We determine the strain along [1-100] under uniaxial stress at which Ti (hcp) attains a mean nearest-neighbour distance of 2.8596 Å to within 0.0007 Å, using PBE in VASP. Runs can be carried out only at 0, +0.5, +1 and +1.5 %, with no intermediate settings.

A first calculation at +0.5 % returns 2.8691 Å. The value is too high. To learn which way to move, a second run at +1.5 % is made, giving 2.8594 Å. This lies within the tolerance, and the search ends after two runs.